This section records a search among 13 crystals that contain hafnium for one with a formation energy of -0.817 eV/atom, with a tolerance of 0.100 eV/atom. Candidates are calculated one after another with PBE using VASP.

The mean atomic mass of each candidate is already known and is listed below.

<table>
<tr><th>candidate</th><th>structure</th><th>mean atomic mass (u)</th></tr>
<tr><td>Zr2HfTiO8</td><td>I-4</td><td>44.7</td></tr>
<tr><td>Sr4ZrHfO8</td><td>P2/m</td><td>53.4</td></tr>
<tr><td>ZrHf4PC4</td><td>R3m</td><td>88.4</td></tr>
<tr><td>ZrHfMo4</td><td>F-43m</td><td>108.9</td></tr>
<tr><td>HfTi2Ta2Si5</td><td>R3m</td><td>77.7</td></tr>
<tr><td>Hf2TiNbO8</td><td>I-4m2</td><td>52.1</td></tr>
<tr><td>ZrHfWMo3</td><td>R3m</td><td>123.6</td></tr>
<tr><td>HfMn2P</td><td>I4_1/amd</td><td>79.8</td></tr>
<tr><td>HfInN2F</td><td>P-6m2</td><td>68.1</td></tr>
<tr><td>LiHf2GaO6</td><td>P4/mmm</td><td>53.0</td></tr>
<tr><td>Hf9Mn4Fe</td><td>P6_3/mmc</td><td>134.4</td></tr>
<tr><td>HfNb4N5</td><td>I4/mmm</td><td>62.0</td></tr>
<tr><td>HfTiSiGe</td><td>Pm</td><td>81.8</td></tr>
</table>

For crystals that contain hafnium, previous results indicate that the mean atomic mass and the formation energy tend to rise together, a higher mean atomic mass mostly accompanying a higher formation energy. The next candidate is chosen with this in mind.

The first candidate is HfTi2Ta2Si5, with a formation energy of -0.310 eV/atom. Too high, so the search moves to a lower mean atomic mass. HfInN2F, at 68.1 u, yields -0.834 eV/atom. The crystal sought has therefore been found, after two runs.